Which of 12 crystals that contain sulfur has a longitudinal speed of sound of 5.66 km/s, within 0.06 km/s? To answer this, candidates are calculated one after another using PET-OMat-S in UPET. The mean nearest-neighbour distance of each candidate is known from earlier calculations and is listed below.

| candidate | structure | mean nearest-neighbour distance (Å) |
|---|---|---|
| SrCu2S2 | I4/mmm | 2.55 |
| CoHS2 | Cmcm | 1.94 |
| Mg3ZnSe3S | R3m | 2.47 |
| Mg3Zn2BeCd2S8 | Cmm2 | 2.35 |
| TiSnS4 | P-4m2 | 2.46 |
| ZnHg3Se3S | R3m | 2.52 |
| CdCu2SiS4 | Aem2 | 2.24 |
| Nb5Te2S2 | C2/m | 2.61 |
| Hf2Ni3S2 | R-3m | 2.35 |
| CdSnS2 | Pmmm | 2.79 |
| ZnBe3Se3S | R3m | 2.22 |
| FeCo8Se4S4 | I4/mmm | 2.23 |

For crystals that contain sulfur, previous results indicate that the longitudinal speed of sound is mostly lower where the mean nearest-neighbour distance is larger, and the search makes use of this. A first calculation, for SrCu2S2, returns 4.64 km/s. The result lies below the target. The next choice, CdCu2SiS4, has a smaller mean nearest-neighbour distance of 2.24 Å and gives 4.66 km/s. This is too low, so a crystal with a smaller mean nearest-neighbour distance comes next: CoHS2, whose mean nearest-neighbour distance is 1.94 Å. It gives 6.21 km/s. This is too high, so a crystal with a larger mean nearest-neighbour distance comes next: ZnBe3Se3S, whose mean nearest-neighbour distance is 2.22 Å. It gives 5.66 km/s. This meets the target of 5.66 km/s to within tolerance, and the search among the crystals ends.